Which of 11 crystals that contain tin had a shear modulus of 12.5 GPa, within 3.0 GPa? To find out, we calculated the shear modulus of one candidate at a time, using MACE-MPA-0 in MACE.

Earlier calculations had given us the mean nearest-neighbour distance for each candidate. The table below lists them.

| candidate | mean nearest-neighbour distance (Å) |
|---|---|
| Si5SnC6 (P31m) | 1.921 |
| Mg2ZrSnO6 (P4/mmm) | 2.176 |
| WSnO5 (Pmn2_1) | 1.916 |
| Ba4ZrTiSn2O12 (I4/mmm) | 2.230 |
| Cu3Au3Sn5Sb (P3m1) | 2.713 |
| Au3Pd5Sn8 (Pm) | 2.772 |
| Zr3Si4SnS2O14 (Pm) | 1.758 |
| Ba3TaSn2O9 (P4/mmm) | 2.232 |
| Ge7Sn2Pb3 (P3m1) | 2.629 |
| ZrSn3Se2S6 (Cm) | 2.612 |
| CdSnAs2 (I-42d) | 2.665 |

Among crystals that contain tin, a larger mean nearest-neighbour distance had mostly gone together with a lower shear modulus in earlier results. This pattern helped us decide which candidate to try.

We began with Mg2ZrSnO6 and obtained a shear modulus of 64.2 GPa.

This was too high, so next we chose a crystal with a larger mean nearest-neighbour distance: CdSnAs2, whose mean nearest-neighbour distance is 2.665 Å. It gave 14.3 GPa.

This crystal met the target of 12.5 GPa within the tolerance, so we stopped.